We look for a crystal among 16 crystals of space group P4/nmm whose product of resistivity and mean free path is 11.14 ×10⁻¹⁶ Ω m², within 0.50 ×10⁻¹⁶ Ω m². The product of resistivity and mean free path is calculated with PBEsol, using the unnamed code, for one candidate after the other. The table below collects the volume per atom of the candidates, taken from earlier calculations.

```
candidate  volume per atom (Å³)
ZrAu                     19.333
HfTiSi                   16.732
PtRu                     14.168
RhRu                     13.424
ScTiSi                   17.601
NbMo                     16.316
TiTaCu                   15.136
TiRuGe                   15.738
TiCuMo                   14.186
ZrTaSi                   17.752
ZrTaN                    14.163
TiAl                     16.077
ScHfSn                   22.613
ScHfSb                   22.131
WMo                      15.512
TaW                      16.535
```

For crystals of space group P4/nmm, a larger volume per atom has mostly gone together with a larger product of resistivity and mean free path in earlier results, and this helps us decide which candidate to try.

We begin with ScHfSn. Its product of resistivity and mean free path comes out as 19.17 ×10⁻¹⁶ Ω m². Since the result is above the target, we look for a smaller volume per atom. ZrTaSi, at 17.752 Å³, gives 16.59 ×10⁻¹⁶ Ω m². That is too high. Moving to a smaller volume per atom, we take TiCuMo, whose volume per atom is 14.186 Å³. Its result is 11.16 ×10⁻¹⁶ Ω m². With a result this close to 11.14 ×10⁻¹⁶ Ω m², this crystal is the answer, found after three runs.